A target density of states near the Fermi level among films that contain tantalum

Task: among 13 films that contain tantalum, find one whose density of states near the Fermi level is 0.194 states/eV per atom, within 0.020 states/eV per atom. The density of states near the Fermi level comes from PBEsol calculations in VASP, done one at a time.

For each candidate, the mean nearest-neighbour distance is already known from previous calculations. The table lists these values.

<table>
<tr><th>candidate</th><th>crystal structure</th><th>film</th><th>mean nearest-neighbour distance (Å)</th></tr>
<tr><td>TiTaNbC3(110)</td><td>I4mm</td><td>8.8 Å</td><td>2.105</td></tr>
<tr><td>Ta4GaSe8(001)</td><td>F-43m</td><td>15.5 Å</td><td>2.484</td></tr>
<tr><td>TaReTe2S2(110)</td><td>Imm2</td><td>5.1 Å</td><td>2.455</td></tr>
<tr><td>Ta3Mo2(010)</td><td>Fmmm</td><td>9.2 Å</td><td>2.720</td></tr>
<tr><td>TaSi2C3(11-20)</td><td>P3m1</td><td>7.9 Å</td><td>1.874</td></tr>
<tr><td>TaIrSi(010)</td><td>Pnma</td><td>5.7 Å</td><td>2.433</td></tr>
<tr><td>TaNbC2(11-20)</td><td>P-6m2</td><td>4.5 Å</td><td>2.096</td></tr>
<tr><td>Ta2C(10-10)</td><td>CdI2 type</td><td>13.4 Å</td><td>2.151</td></tr>
<tr><td>TaNb2C3(10-10)</td><td>P-3m1</td><td>5.4 Å</td><td>2.046</td></tr>
<tr><td>TaAgW3(010)</td><td>Cm</td><td>9.1 Å</td><td>2.665</td></tr>
<tr><td>TaSnS2(11-20)</td><td>P6_3/mmc</td><td>4.9 Å</td><td>2.488</td></tr>
<tr><td>TiTaC2(10-10)</td><td>R-3m</td><td>3.6 Å</td><td>2.053</td></tr>
<tr><td>Ta2Si(101)</td><td>I4/mcm</td><td>3.9 Å</td><td>2.576</td></tr>
</table>

Previous results for films that contain tantalum suggest a link: a larger mean nearest-neighbour distance mostly comes with a higher density of states near the Fermi level. The choice of candidates follows this.

TiTaC2(10-10) is calculated first. The result is 0.375 states/eV per atom.

The value lies above the target, so the next candidate needs a smaller mean nearest-neighbour distance. TaSi2C3(11-20), with 1.874 Å, gives 0.193 states/eV per atom.

The result meets the target value 0.194 states/eV per atom. This crystal is the one sought, found after two runs.